The target is an in-plane stress of 5.684 GPa for CaMnFeP2 (I-4m2), with a tolerance of 0.600 GPa, and the setting to be varied is the biaxial strain in the (001) plane. The calculations are done with PBEsol in VASP 6.6.1. Only the settings -2, -1, +1 and +2 % are available for the runs.

The first calculation, at -1 %, gives -2.850 GPa. More stretching needs more tensile stress, as is known from physics. With the current value too low, this fixes the side on which the next setting lies, and +2 % was therefore run. Its result was 5.764 GPa. This result lies close enough to the target, so no further runs are needed.